This search covers 11 crystals of space group Imm2 that contain molybdenum. The target is a Young's modulus of 165.8 GPa, within 10.0 GPa, and each candidate gets its own MACE-MPA-0 run in MACE 0.3.16.

Earlier calculations provide the following values of volume per atom for the candidates.

```
candidate    volume per atom (Å³)
YTaW2Mo2                   18.468
PdRh7Mo                    14.492
W3MoC4                     10.253
Cr3MoN2                    10.291
VMoP2                      13.547
Zr2InMo2Te8                28.749
TiMo3CN                    12.319
TiNbMo2                    16.386
NbMoN2                     10.458
Cd2MoC2                    18.664
NbWMoSi6                   13.874
```

Earlier results show a trend for crystals of space group Imm2 that contain molybdenum. A larger volume per atom usually comes with a lower Young's modulus. We choose candidates with this in mind.

1. We calculate NbMoN2 first and get 409.4 GPa.
2. Above target. Cd2MoC2 has a larger volume per atom, 18.664 Å³, and gives 56.7 GPa.
3. A line through the last two points suggests a volume per atom of roughly 16.126 Å³. Among those left, TiNbMo2 is closest at 16.386 Å³ and gives 177.1 GPa.
4. Fitting a straight line to the last two results points to about 16.600 Å³ in volume per atom. Among those left, YTaW2Mo2 is nearest with 18.468 Å³. Its result is 165.1 GPa.

This crystal fits, and the search is done after four runs.